Which of 9 crystals that contain niobium has a formation energy of -0.6147 eV/atom, within 0.0800 eV/atom? We calculate the formation energy with MACE-MPA-0 in MACE, one candidate after another.

For each candidate, the mean nearest-neighbour distance is already known from earlier calculations:

<table>
<tr><th>candidate</th><th>structure</th><th>mean nearest-neighbour distance (Å)</th></tr>
<tr><td>CaNbO3</td><td>cubic perovskite</td><td>2.19</td></tr>
<tr><td>Ta3NbS10</td><td>Pmm2</td><td>2.37</td></tr>
<tr><td>Nb3CO2</td><td>P-3m1</td><td>2.22</td></tr>
<tr><td>TaNbSe5</td><td>I4mm</td><td>2.46</td></tr>
<tr><td>NbO2</td><td>P4_2/mnm</td><td>2.02</td></tr>
<tr><td>NbPO5</td><td>P4/nmm</td><td>1.61</td></tr>
<tr><td>NbAg2BiO6</td><td>R3</td><td>2.11</td></tr>
<tr><td>ZrNbGe2O8</td><td>I-4m2</td><td>1.83</td></tr>
<tr><td>Hf2Ti2NbN5</td><td>Imm2</td><td>2.18</td></tr>
</table>

Earlier results establish a rule that holds for crystals that contain niobium: the mean nearest-neighbour distance and the formation energy mostly rise together. This rule steers the search.

The first candidate is TaNbSe5, and its formation energy comes out as -0.2745 eV/atom. Since the result is too high, the next candidate has a smaller mean nearest-neighbour distance. We choose Ta3NbS10 (2.37 Å) and obtain -0.6210 eV/atom. The value lies within the tolerance, so this is the crystal in question and no further candidates need checking.